The task is to find the biaxial strain in the (001) plane at which the mean nearest-neighbour distance of Ni3Cu3Sn2 (Amm2) reaches 2.559 Å, within 0.002 Å. We answer it with PET-OMat-S calculations in UPET 0.3.1. Here the available settings are -4.5, -3, -1.5 and 0 %, and results exist for no others.

We begin at 0 % and obtain 2.571 Å. As the value we have is too high, we use the fact that stretching a crystal usually moves its atoms apart to decide where to go next. This points to -3 %, for which the calculation gives 2.558 Å. The result agrees with 2.559 Å to within the tolerance, and no further runs are needed. An interpolation between the runs puts exactly 2.559 Å at roughly -2.77 %.